Target: a c-axis product of resistivity and mean free path of 8.550 ×10⁻¹⁶ Ω m² (tolerance 0.050 ×10⁻¹⁶ Ω m²) for Au (fcc), adjusted through the biaxial strain in the (001) plane. Method: r2SCAN, the unnamed code. Calculations are available only at -2, -1, +1 and +2 %.

The search starts at +1 %, with a result of 8.647 ×10⁻¹⁶ Ω m². The result lies above the target. A second run at +2 %, needed to establish the direction, gives 8.695 ×10⁻¹⁶ Ω m². A straight line through the last two runs reaches the target at about -1.0 %. The nearest available setting is -1 %, which gives 8.403 ×10⁻¹⁶ Ω m². The results at the neighbouring settings -1 % and +1 % enclose the target of 8.550 ×10⁻¹⁶ Ω m², and both miss it by more than the tolerance. The closest value, 8.647 ×10⁻¹⁶ Ω m², belongs to +1 %. Linear interpolation places the target near +0.2 %.